Searching crystals of three elements for a target effective hole mass

Among 14 crystals of three elements, you look for an effective hole mass of 1.33 mₑ, with a tolerance of 0.07 mₑ. The calculations run one by one in GPAW with PBE.

The table below lists the minimum direct gap of each candidate, taken from earlier calculations.

```
candidate,structure,minimum direct gap (eV)
TiSiS4,P2,0.982
ZrNiGe,half-Heusler,1.033
Na3AsSe4,P-42_1c,0.533
Al7As4P3,C2,1.703
Rb2BrCl,P4mm,4.170
Al3AsP2,I-4m2,1.886
Cd2SeS,Cm,0.725
CsLiS2,P3m1,1.237
SrCeO3,P3m1,1.879
Al4InSb5,Imm2,0.797
Mg2As2O7,C2/m,3.051
Si3SnO8,Cmmm,3.096
Zn3CdS4,P3m1,1.491
SiCO4,C222_1,6.314
```

The choice follows a trend from earlier results for crystals of three elements. Where the minimum direct gap is larger, the effective hole mass is mostly larger as well. For Al4InSb5, the first candidate, you obtain 0.14 mₑ. Since the value falls short of the target, Mg2As2O7 comes next, with a larger minimum direct gap of 3.051 eV. It gives 1.37 mₑ. That matches the target of 1.33 mₑ, and the search ends after two runs.